Using PBEsol in VASP, we searched for the biaxial strain in the (0001) plane at which AlGa2N3 (P3m1) has a density of 5.10 g/cm³, within 0.01 g/cm³. Only -1.5, -0.75, 0, +0.75 and +1.5 % are available as settings for the runs.

The run at 0 % gives 5.21 g/cm³.

It is known that stretching a crystal usually lowers its density. The result so far was too high, so the next setting was +1.5 %. This gave 5.10 g/cm³. The result is close enough to 5.10 g/cm³, so no further runs were needed.